Finding the share of C replaced by Ge at which C (diamond) reaches a target mean nearest-neighbour distance

Find the share of C replaced by Ge at which C (diamond) has a mean nearest-neighbour distance of 2.1515 Å, within 0.0500 Å. The runs use GFN1-xTB in tblite. The search is restricted to 0, 25, 62.5, 87.5 and 100 %, since no other settings can be run.

Run 1, at 100 %, gives 2.5111 Å. An end setting was used first and its value is too high. Only one side is left to search, and 87.5 % comes next, with 2.3066 Å. Not far enough yet. The next run, further along at 62.5 %, gives 2.1270 Å. The result meets the target 2.1515 Å within the tolerance, so no further run is needed.

The runs are listed below in the order in which they were made.

```
share replaced (%)  mean nearest-neighbour distance (Å)
100                                              2.5111
87.5                                             2.3066
62.5                                             2.1270
```